Thickness of a film with (001) faces needed for a chosen electron affinity in Na3AsS4 (P-42_1c)

This search finds the thickness of a film with (001) faces for which the electron affinity of Na3AsS4 (P-42_1c) equals 4.077 eV within 0.010 eV. Calculations: PBEsol, VASP. All crystal structures had been relaxed with PBE before these calculations. The search is limited to 7.2, 10.8, 14.4 and 18 Å. Runs at other settings are not possible.

We start at 18 Å. The result is 4.293 eV. After a first run at the end of the range that came out too high, only one direction is left. 14.4 Å gives 4.250 eV. Right direction, but too short. We continue to 10.8 Å and get 4.180 eV. The last step went the right way but not far enough. The next run, at 7.2 Å, gives 4.074 eV. The target is met at 7.2 Å, with 4.074 eV, after four runs.

Here are all the runs, in the order they were carried out.

```
thickness (Å)  electron affinity (eV)
18                              4.293
14.4                            4.250
10.8                            4.180
7.2                             4.074
```